# Setting the density of Si2GeSn (Pmm2) through the biaxial strain in the (001) plane

At which biaxial strain in the (001) plane does the density of Si2GeSn (Pmm2) reach 4.20 g/cm³, within 0.01 g/cm³? Answered by PBE calculations in VASP. The settings are limited to -2.4, -1.6, -0.8 and 0 %.

At -1.6 % the result is 4.24 g/cm³.

The value is too high. Since stretching a crystal usually lowers its density, the next setting is -0.8 %, which gives 4.20 g/cm³.

This lies within tolerance. No further runs are needed.